**Screening crystals that contain nitrogen for longitudinal speed of sound**

The target is a longitudinal speed of sound of 5.62 km/s, within 0.10 km/s, among 11 crystals that contain nitrogen. Each candidate is calculated in turn with SevenNet-0+D3(BJ), using SevenNet. For every candidate the mean atomic mass is already available:

| candidate | mean atomic mass (u) |
|---|---|
| GaAlN2 (P3m1) | 31.2 |
| TaNbN2 (Imm2) | 75.5 |
| BaTaNO2 (P4mm) | 72.9 |
| ZrSiN2O (Cc) | 32.7 |
| Sc2InN3 (Immm) | 41.1 |
| Ti5SiN8 (F-43m) | 27.1 |
| Ge4SN4O (Cm) | 39.5 |
| SrZnNF (P4/nmm) | 46.5 |
| YSc4AlN6 (Cm) | 31.6 |
| AlGa3In2N6 (P31m) | 45.8 |
| Y3Al2In3N8 (Cm) | 48.6 |

Within crystals that contain nitrogen, earlier results link a higher mean atomic mass to a lower longitudinal speed of sound in most cases, which guides the choice of candidates.

Y3Al2In3N8 comes first. Its longitudinal speed of sound is 6.22 km/s. Too high a value calls for a higher mean atomic mass. The candidate BaTaNO2, with 72.9 u, is calculated next and gives 5.67 km/s. The search ends here, since this crystal meets the target of 5.62 km/s.